Goal: a volume per atom of 24.595 Å³ (within 0.050 Å³) for Zn3CdSe4 (Pmm2), to be reached by adjusting the biaxial strain in the (100) plane. All runs used Stillinger-Weber in LAMMPS. We could run the calculations at 0, +1.2, +2.4 and +3.6 %, and at no other settings.

A first calculation at 0 % gave 23.929 Å³. Since the value was too low and stretching a crystal usually gives it more volume, the setting was moved to +1.2 %. That run gave 24.286 Å³. From a straight line through the last two points, the target lay at about +2.2 %. At +2.4 %, the nearest available setting, the result was 24.614 Å³. The result lay within the tolerance, so the search stopped there.